The question is which thickness of a film with (001) faces brings the minimum direct gap of BeO (P4_2/mnm) to 5.50 eV within 0.02 eV. It is answered by runs with PBEsol in VASP 6.6.1. Runs are possible only at 4, 6.7, 9.4 and 12.1 Å.

The search begins at 6.7 Å, which gives 5.28 eV.

The value is too low. A single run gives no direction, so the next try is at 12.1 Å. The result is 5.50 eV.

With 5.50 eV at 12.1 Å, the target of 5.50 eV is met.